Using r2SCAN in VASP, we calculated the effective hole mass for one candidate at a time in order to find which of 15 crystals that contain sulfur reaches 0.577 mₑ within 0.020 mₑ. The structures were not relaxed in this step but had already been optimised with PBEsol.

For reference, the previously calculated minimum direct gap of each candidate is given in the table.

```
candidate   structure  minimum direct gap (eV)
Mg8SeS7          P3m1                    3.448
Mg4Ta2S9        P-3c1                    1.375
Ga2CS             R3m                    1.491
AgSbSO           P3m1                    1.735
MgZn2Se2S      Cmc2_1                    2.696
ZnHgS2           P3m1                    0.875
Hf2SeS3          Imm2                    0.557
GaBSO2           Ima2                    2.755
Cd2HgSe2S        Imm2                    0.584
MgPb2Se2S      Cmc2_1                    1.388
Zn3Cd3SeS5       P3m1                    1.774
Ga2S3            R-3c                    1.365
Pb3SeS2          P31m                    1.519
Zn2HgSe2S       I-4m2                    0.904
Cd4Te2SeS          Pm                    0.606
```

Earlier data for crystals that contain sulfur suggest that the minimum direct gap and the effective hole mass vary together: where the minimum direct gap is larger, the effective hole mass is mostly larger as well. The choice of candidates followed this pattern.

1. ZnHgS2 was calculated first, with an effective hole mass of 0.304 mₑ.
2. The result lies below the target. The next candidate, Ga2S3, has a larger minimum direct gap (1.365 eV) and gave 0.575 mₑ.

This crystal thus satisfies the target of 0.577 mₑ and concludes the search.